**Which share of Al replaced by In gives the lattice parameter a we want for AlP (zinc blende)**

Goal: find the share of Al replaced by In that brings the lattice parameter a of AlP (zinc blende) to 5.7397 Å, give or take 0.0200 Å. Method: WC, code: SIESTA 5.4.2. Runs are possible only at 0, 25, 50, 75 and 100 %.

Our first setting is 75 %. It gives 5.8052 Å. Too high, but one point says nothing about the direction. A second run at 100 % gives 5.9162 Å.

The linear estimate from the two latest results is about 60 %. At 50 %, the nearest available setting, the result is 5.6984 Å. Between the neighbouring settings 50 % and 75 % the result passes through 5.7397 Å, but neither run lands within the tolerance. The nearest is 50 % with 5.6984 Å. A straight line between the two results puts the crossing at about 60 %. No setting is found.